# Screening crystals of space group Imma for a target mean nearest-neighbour distance

The task was to identify which of 9 crystals of space group Imma has a mean nearest-neighbour distance of 1.99 Å within 0.03 Å. The mean nearest-neighbour distance was computed successively for individual candidates with PET-OMat-S in UPET. The known values of the mean atomic mass for the candidates are given in the following table.

| candidate | mean atomic mass (u) |
|---|---|
| PdWS4 | 70 |
| NaMnFeO4 | 28 |
| AlGaTe3 | 96 |
| Hf2SiN4 | 63 |
| BaPbO3 | 79 |
| NaBiSe2 | 97 |
| AlGaSe3 | 67 |
| AlGaS3 | 39 |
| MnZnNiO4 | 35 |

Earlier results establish a tendency within crystals of space group Imma: those with a higher mean atomic mass mostly have a larger mean nearest-neighbour distance. The candidates were chosen with this in mind.

For PdWS4, the first candidate, the calculation yields 2.41 Å.

The value lies above the target. The next candidate, AlGaS3, has a lower mean atomic mass of 39 u and gives 2.32 Å.

To lower the result, we selected a crystal with a lower mean atomic mass: NaMnFeO4, at 28 u. Its calculation yields 2.00 Å.

Thus NaMnFeO4, with a result of 2.00 Å, fulfils the target of 1.99 Å.